Calculations with r2SCAN in VASP 6.6.1 search 13 crystals of space group R3m for a density of 6.075 g/cm³, within 0.200 g/cm³. One candidate is calculated at a time.

The mean atomic mass of each candidate is already known. It is listed below.

| candidate | mean atomic mass (u) |
|---|---|
| Si2C3 | 18.4 |
| Ga4CdAs4S | 72.3 |
| Ga5SbAs4 | 77.0 |
| ZrHfAl4C5 | 39.8 |
| MgAlGaO4 | 26.4 |
| In5SbAsP3 | 86.4 |
| Ti3Cu7Mo3 | 67.4 |
| AlIn4As5 | 86.1 |
| Hf6GeSnC6 | 95.3 |
| Cd7Se3S4 | 82.3 |
| Al2B3As5 | 46.1 |
| In2NiCu2Ag3 | 92.4 |
| CdSiN2 | 42.1 |

Earlier results for crystals of space group R3m show that those with a higher mean atomic mass mostly have a higher density. This trend guided the choice of candidates.

The first candidate is Hf6GeSnC6. Its density is 9.299 g/cm³. The result is too high. The next crystal, Al2B3As5, has a lower mean atomic mass of 46.1 u. It yields 4.445 g/cm³. A linear estimate from the last two results gives a mean atomic mass of about 62.6 u. The closest remaining crystal is Ti3Cu7Mo3, at 67.4 u. Its result is 8.305 g/cm³. Of the values computed in three runs, the one for Al2B3As5 (4.445 g/cm³) came closest. By those results and the search rule, the wanted crystal should have a mean atomic mass between 46.1 u and 67.4 u. No untried candidate falls there, so the search ends without a result.